# Maximum zone-centre phonon frequency without LO shift of ZrTe2 (single layer) as a function of biaxial strain in its plane

We search for the biaxial strain in its plane that brings the maximum zone-centre phonon frequency without LO shift of ZrTe2 (single layer) to 198.9 cm⁻¹ within 1.0 cm⁻¹, using PBE in Quantum ESPRESSO 7.5. The setup permits calculations at 0, +1.5, +3 and +6 % and at no other settings.

A first calculation at 0 % returns 211.0 cm⁻¹. The search opens at the extreme end of the range, and the result there is too high. That leaves settings on one side only. We run +3 % next and obtain 199.5 cm⁻¹. This is close enough to 198.9 cm⁻¹ to meet the tolerance, so no further runs follow.